## Matching a wanted bulk modulus within crystals with the rock-salt structure

The task is to find a bulk modulus of 54 GPa, within 4 GPa, among 13 crystals with the rock-salt structure. Candidates are calculated one at a time using PET-MAD-S 1.6 in UPET.

For each candidate, the mean nearest-neighbour distance is known from earlier calculations and is shown below.

| candidate | mean nearest-neighbour distance (Å) |
|---|---|
| AlSb | 2.8637 |
| LaS | 2.9471 |
| LiF | 2.0027 |
| GeC | 2.1677 |
| InN | 2.3264 |
| PbTe | 3.2757 |
| InC | 2.3930 |
| TiGe | 2.5768 |
| LuSe | 2.8113 |
| HgTe | 3.0515 |
| SnP | 2.7750 |
| YTe | 3.0769 |
| NaBr | 2.9748 |

Candidates are chosen using a trend seen in earlier results for crystals with the rock-salt structure. Those with a larger mean nearest-neighbour distance mostly show a lower bulk modulus.

The first candidate is NaBr, and its bulk modulus comes out as 22 GPa.

Since the value is below the target, we turn to SnP, with a smaller mean nearest-neighbour distance of 2.7750 Å. It returns 72 GPa.

From the last two results, a linear estimate points to a mean nearest-neighbour distance of roughly 2.8469 Å. Among those left, AlSb is closest with 2.8637 Å. It returns 57 GPa.

This is within the tolerance, so this crystal is the one sought.